## A search among crystals of three elements for a chosen effective electron mass

Among 11 crystals of three elements, which one has an effective electron mass of 0.23 mₑ to within 0.01 mₑ? We calculate the effective electron mass with WC in ABINIT 10.8.3, taking one candidate at a time. These calculations start from structures relaxed with PBEsol, not with the method used for the properties themselves.

For each candidate, the minimum direct gap is already known from earlier calculations, and we list it below.

| candidate | structure | minimum direct gap (eV) |
|---|---|---|
| LuYO3 | P3m1 | 4.3 |
| AlInO3 | R3m | 2.4 |
| YAlO3 | P3m1 | 3.1 |
| BaLiAs | P-6m2 | 0.5 |
| Mg3SbH3 | Pm-3m | 1.6 |
| CsSrBr3 | Cm | 4.5 |
| ScAlN2 | R-3m | 2.5 |
| Al3Sb2As | P3m1 | 0.4 |
| ZnCdSe2 | P-4m2 | 0.7 |
| CsSrI3 | Cm | 4.0 |
| Al4AsP3 | P3m1 | 1.9 |

For crystals of three elements, earlier results indicate that the effective electron mass is mostly larger where the minimum direct gap is larger. The choice of candidates follows this trend. The first candidate is CsSrBr3. Its effective electron mass is 0.36 mₑ. Since the value is too high, we choose YAlO3, which has a smaller minimum direct gap of 3.1 eV. The calculation yields 0.38 mₑ. Contrary to the rule of thumb, YAlO3 takes us further from the target. The minimum direct gap evidently does not decide the matter alone, and we continue. Since the value is too high, we choose Mg3SbH3, which has a smaller minimum direct gap of 1.6 eV. The calculation yields 0.23 mₑ. With this value inside the tolerance, the search is complete after three runs, and this crystal is the one sought.